Out of 13 crystals that contain barium, the search looks for one with an elastic constant C13 of 52 GPa ± 2 GPa. Each candidate is calculated in turn with PBE in GPAW 26.7.0. Each candidate's mean nearest-neighbour distance has already been calculated. The values are given in the table below.

| candidate | structure | mean nearest-neighbour distance (Å) |
|---|---|---|
| Ba3ZnP2S | P4/mmm | 2.7486 |
| BaCuRuAs2 | I-4m2 | 2.6577 |
| BaCd2Sb2 | P-3m1 | 3.0468 |
| Ba2SrO3 | P-3m1 | 2.7184 |
| BaAuBi | P6_3/mmc | 3.1560 |
| BaCa2AsP | P4mm | 2.8764 |
| BaAgBi | P6_3/mmc | 3.1760 |
| Ba2TiPbO6 | P4mm | 2.1607 |
| BaMg2AsP | P4mm | 2.7018 |
| BaSi2 | P6/mmm | 2.7790 |
| BaCeO2F2 | R3m | 2.3534 |
| BaMoGeO6 | P312 | 2.0181 |
| BaLiBi | P-62m | 3.3380 |

Among crystals that contain barium, a larger mean nearest-neighbour distance has mostly gone with a lower elastic constant C13 in earlier results, and the search uses this as a guide.

The first candidate is BaCd2Sb2, with an elastic constant C13 of 21 GPa.

Too low, so the search moves to a smaller mean nearest-neighbour distance. Ba2TiPbO6, with 2.1607 Å, gives 64 GPa.

A linear estimate from the last two results places the target near a mean nearest-neighbour distance of 2.4080 Å. The closest remaining candidate is BaCeO2F2, at 2.3534 Å, which yields 64 GPa.

As the result exceeds the target, the next candidate should have a larger mean nearest-neighbour distance. BaCuRuAs2, with 2.6577 Å, yields 52 GPa.

The result is close enough to 52 GPa, so this is the crystal that was looked for. The search took four runs.